The aim here is to identify, among 11 crystals that contain yttrium, a crystal whose formation energy equals -3.371 eV/atom within 0.100 eV/atom. Candidates are calculated one after another with PBEsol in VASP. For each candidate, the mean nearest-neighbour distance has been determined in earlier calculations. These values are collected below.

```
candidate     structure  mean nearest-neighbour distance (Å)
Y3AlO6           Cmc2_1                               1.9855
RbY2AgF8         P2_1/m                               2.2717
Y2Si2O7          P2_1/m                               1.7310
Li2YBiS4           C2/m                               2.7030
Y4AsP3            Pm-3m                               2.8202
YGaTl2Se4          P2/m                               2.8248
Y2AlSi2Sn          C2/m                               2.7712
LaYTe3             P3m1                               3.1166
LaYCo4Au4As4         Pm                               2.4971
LaYGa2O6          I-42m                               2.0430
Y2Sc3N5            R-3m                               2.2976
```

The choice is guided by a trend in earlier results for crystals that contain yttrium: those with a larger mean nearest-neighbour distance mostly show a higher formation energy.

The first candidate is Y4AsP3, for which the formation energy comes out as -1.650 eV/atom. The result lies above the target. A candidate with a smaller mean nearest-neighbour distance is therefore selected, namely RbY2AgF8, at 2.2717 Å, and its calculation yields -3.363 eV/atom. This crystal thus satisfies the criterion, and the search ends here.